I search 11 crystals of space group P-4m2 for a formation energy of -0.336 eV/atom, within 0.030 eV/atom, calculating each candidate in turn with AM05 in SIESTA 5.4.2. From earlier calculations I already have the mean nearest-neighbour distance for every candidate:

```
candidate   mean nearest-neighbour distance (Å)
Rb3K3Cu2O2                               2.9038
GaBN2                                    1.7076
In4AsP3                                  2.5794
Al4AsP3                                  2.3947
Zn2SeS                                   2.3605
HfTiO4                                   1.9773
YGaAs2                                   2.5826
YGaN2                                    2.0770
Al2GaInP4                                2.4028
KMgScN2                                  2.3032
Ge3C                                     2.1773
```

For crystals of space group P-4m2, earlier results link a larger mean nearest-neighbour distance to a higher formation energy in most cases. I pick candidates with this in mind. My first run is for HfTiO4, and the result is -3.259 eV/atom. Since this falls short, the next candidate should have a larger mean nearest-neighbour distance. I choose Rb3K3Cu2O2, at 2.9038 Å, and get -0.345 eV/atom. With this crystal the search is complete after two runs.